## Selecting from films that contain chlorine a crystal with a wanted electron affinity

Which of these 16 films that contain chlorine reaches an electron affinity of 0.745 eV, within 0.100 eV? Candidates are calculated singly with r2SCAN in VASP. Before these calculations, the crystal structures were relaxed with PBEsol.

Below, band gap for each candidate, taken from earlier calculations.

| candidate | crystal structure | film | band gap (eV) |
|---|---|---|---|
| K2Na3Cl5(001) | – | 14 Å, K at the surface | 5.48 |
| Cd2PCl(11-20) | R3m | 8.6 Å | 1.34 |
| Cs2GeCl6(111) | Fm-3m | 17.7 Å | 2.70 |
| PbCl2(110) | fluorite | 12.2 Å | 3.72 |
| Cd2AsCl(11-20) | P3m1 | 6.6 Å | 1.32 |
| LiAgCl2(10-10) | R-3m | 6.5 Å | 1.75 |
| Ba2Ca3Cl10(001) | – | 10 Å, Ba at the surface | 4.92 |
| Li4NCl(11-20) | R-3m | 5.4 Å | 1.69 |
| K3S2Cl3O7(010) | – | 8 Å, S at the surface | 3.80 |
| Rb2CdCl4(100) | I4/mmm | 13.0 Å | 3.82 |
| CaICl(111) | – | 8 Å, I at the surface | 4.77 |
| CsTlICl(110) | P4mm | 6.8 Å | 3.79 |
| K2BrCl(11-20) | R-3m | 9.0 Å | 4.85 |
| Na3Ag2Cl5(001) | – | 14 Å, Ag at the surface | 2.27 |
| Si3Cl(111) | – | 9 Å, H-capped, Cl at the surface | 1.15 |
| Li2AgCl3(010) | Immm | 13.1 Å | 3.49 |

Use the trend found earlier for films that contain chlorine: a larger band gap mostly means a smaller electron affinity.

1. First, K2Na3Cl5(001). Its electron affinity comes out as 0.368 eV.
2. This is too low, so a crystal with a smaller band gap comes next: Ba2Ca3Cl10(001), with a band gap of 4.92 eV. It gives 0.718 eV.

This crystal meets the tolerance and ends the search.